Among 13 crystals of space group Fm-3m, we search for one with a density of 4.48 g/cm³, within 0.20 g/cm³, calculating each candidate in turn with PET-MAD-S 1.6 in UPET 0.3.1. We already know the mean atomic mass for all candidates. Here are the values.

```
candidate  mean atomic mass (u)
K2NiF6                    27.88
Ba2YTaO6                  64.05
K2MgZnF6                  28.19
La3In                    132.89
Na3ScI6                   87.53
Au3Pd                    174.33
K2SnF6                    34.54
Nb3Al                     76.43
Ca2MgWO6                  38.43
RbK2BiBr6                 85.21
RbK2BiF6                  48.66
WPb3S6                    99.78
RbK2BiCl6                 58.53
```

For crystals of space group Fm-3m, earlier results link the two properties: where the mean atomic mass is higher, the density is mostly higher too. That pattern steers the search. We begin with Ba2YTaO6, which gives 7.03 g/cm³. To bring the value down, we try K2SnF6, with a mean atomic mass of 34.54 u, which is lower. It returns 3.49 g/cm³. Drawing a straight line through the latest two points, we expect the target at a mean atomic mass of about 42.79 u. Ca2MgWO6, with 38.43 u, is the nearest choice and returns 5.42 g/cm³. Here the trail runs out. To reach 4.48 g/cm³, the crystal should have a mean atomic mass between 34.54 u and 38.43 u, judging by the results so far and the rule that steers the search. None of the remaining candidates lies in that range. The nearest result comes from Ca2MgWO6, which reaches 5.42 g/cm³.